The question addressed was at what biaxial strain in the (100) plane the density of PbTiO3 (P4mm) would be 7.352 g/cm³, with a tolerance of 0.020 g/cm³. It was answered by a series of PET-MAD-S 1.6 calculations in UPET. Runs were possible only at the following settings: 0, +1.2, +2.4 and +3.6 %.

The first run, at +2.4 %, gave 7.475 g/cm³.

The current value was too high, and because stretching a crystal usually lowers its density, the search turned to the side this implied. At +3.6 % the result was 7.366 g/cm³.

This met the target of 7.352 g/cm³ within the tolerance, and no further runs were made.